Which pressure gives PtWSe4 (P2/m) a lattice parameter c of 6.52 Å, within 0.01 Å? Each run is an optB88-vdW calculation in SIESTA. The available settings are 0, 1, 2 and 4 GPa, and no runs can be made at other values.

Starting at 0 GPa, the result is 6.56 Å. The value so far is too high. Since pressure usually shortens the lattice parameters, the next setting is 1 GPa, which gives 6.55 Å. A straight line through the last two runs reaches the target at about 4.0 GPa. Nearest available setting: 4 GPa, giving 6.52 Å. This is within the tolerance, so the search ends.